This entry identifies which of 9 crystals that contain phosphorus has a Debye temperature of 544.79 K, within 10.00 K. It calculates the Debye temperature for one candidate at a time with PBEsol in VASP.

The following table gives the volume per atom of each candidate from earlier calculations.

| candidate | volume per atom (Å³) |
|---|---|
| Al6Sb3As2P (P3m1) | 25.57 |
| Al2In2SbP3 (Amm2) | 24.82 |
| Zr2PN (P4/mmm) | 15.04 |
| Sc4AsP3 (Pm-3m) | 18.57 |
| K2AuP (Cmcm) | 27.34 |
| Y4Sb3P (Pm-3m) | 27.07 |
| ZrPN3 (Amm2) | 14.50 |
| AlGa2As2P (P3m1) | 21.89 |
| Hf2Nb2PC2N (I4/mmm) | 12.70 |

For crystals that contain phosphorus, earlier results link a larger volume per atom to a lower Debye temperature in most cases. The choice of the next candidate follows this trend. The first result, for Al2In2SbP3, is 320.51 K. Since the value lies below the target, the search picks Zr2PN, whose volume per atom of 15.04 Å³ is smaller. It gives 548.11 K. This crystal meets the target of 544.79 K, so no further candidate follows.